We looked for the biaxial strain in the (001) plane that brings the band gap of Mo4Se7S (Pm) to 0.71 eV, with a tolerance of 0.03 eV, using r2SCAN+D3(BJ) in VASP 6.6.1. The calculations could be done at -3, -1.5, 0, +1.5 and +3 % only.

The run at −1.5 % comes out at 1.01 eV. The value is above the target, but from a single run we do not know in which direction to move. A second run at 0 % gives 0.93 eV.

A linear estimate based on the last two runs gives about +4.1 %. We ran +3 %, as close to that as possible, and obtained 0.48 eV. Following a straight line through the two latest points, the target should be at roughly +1.5 %. At +1.5 %, the closest setting available, we get 0.72 eV. That lies within the tolerance of the target, so no more runs are needed.